At which share of P replaced by Sb does the mean nearest-neighbour distance of AlBPN (P3m1) reach 1.7952 Å, within 0.0030 Å? Calculations with MACE-MPA-0 in MACE answer this. Only the values 0, 33.3, 66.7 and 100 % can be sampled in the calculations.

We start at 66.7 %. The result is 1.8154 Å.

Too high so far. To find the direction, a second run is made at 33.3 %, giving 1.7934 Å.

This meets the target of 1.7952 Å within the tolerance. The search ends.